# Worked example: a target mean nearest-neighbour distance among crystals that contain nitrogen

Which of these 12 crystals that contain nitrogen reaches a mean nearest-neighbour distance of 2.1354 Å, within 0.0100 Å? Candidates are calculated singly with PET-MAD-S 1.6 in UPET 0.3.1. Known beforehand is the mean atomic mass of every candidate:

```
candidate    structure  mean atomic mass (u)
Y2ScAl3N6         C2/m                    32
NbW3C2N2          Pmm2                    87
Al4GaN5           R-3m                    25
BeSiN2          Pmn2_1                    16
ScInN2             P-1                    47
HfSn2N4             Pm                    67
Al4Ga3InN8          Pm                    34
Sc3InN4          P-6m2                    38
Zr2TiNbN4        P-6m2                    47
ZrHf3SiCN2          Pm                    87
Hf3Ge3N8            C2                    62
AlGa5As3PN2         Pm                    55
```

Earlier results for crystals that contain nitrogen show that a higher mean atomic mass mostly goes with a larger mean nearest-neighbour distance. This guides the choice.

1. The first candidate is ScInN2, with a mean nearest-neighbour distance of 2.2590 Å.
2. The result is above the target, so we move to a lower mean atomic mass and take Y2ScAl3N6, at 32 u. Result: 2.1340 Å.

This is the crystal sought, found after two runs.